**Ta3Nb4N7 (I4/mmm): biaxial strain in the (001) plane for a specified density**

At which biaxial strain in the (001) plane does Ta3Nb4N7 (I4/mmm) have a density of 10.964 g/cm³, within 0.010 g/cm³? This is determined with MACE-MPA-0 calculations in MACE. Only the following settings are available for runs: -3, -2, -1 and 0 %.

The search begins at 0 %, with a result of 10.902 g/cm³. The current value is too low, and stretching a crystal usually lowers its density. The search therefore moves to -2 %. The result there is 11.033 g/cm³. A straight-line estimate gives about -0.9 %. The nearest setting, -1 %, yields 10.968 g/cm³. This is close enough to 10.964 g/cm³. The search is complete.